Among 11 crystals that contain fluorine, the aim is a volume per atom of 11.2 Å³ within 0.3 Å³. Candidates are calculated one after another with PBE+U in VASP. Known values of mean atomic mass for all candidates:

```
candidate,mean atomic mass (u)
CsMnCuF5 (Imma),43
FeNiAu2F7 (Imma),58
TlCo5F12 (Cmmm),40
LiCoF4 (P2_1/c),24
LiCoCuF6 (Cmm2),27
MnBiO2F2 (C2/c),56
KNaNiF4 (P4/mmm),28
SrCrOF4 (Fdd2),33
NaLiCoF4 (P4_122),24
KScNiF6 (Imma),29
Rb2VOF4 (Cmcm),39
```

For crystals that contain fluorine, earlier results point to a trend: a higher mean atomic mass mostly comes with a larger volume per atom. The choice of candidates follows it.

First comes MnBiO2F2, whose volume per atom comes out as 14.4 Å³. For TlCo5F12, chosen for its lower mean atomic mass of 40 u after a result that was too high, the calculation gives 13.2 Å³. With the value above the target, KScNiF6 is tried next for its lower mean atomic mass of 29 u. The result is 16.8 Å³. For KScNiF6, the value moved the wrong way despite the mean atomic mass, which shows that the mean atomic mass does not decide everything. The search continues from here. For LiCoF4, chosen for its lower mean atomic mass of 24 u after a result that was too high, the calculation gives 11.1 Å³. Since the result falls within the tolerance of the target, this crystal is the answer and the search ends.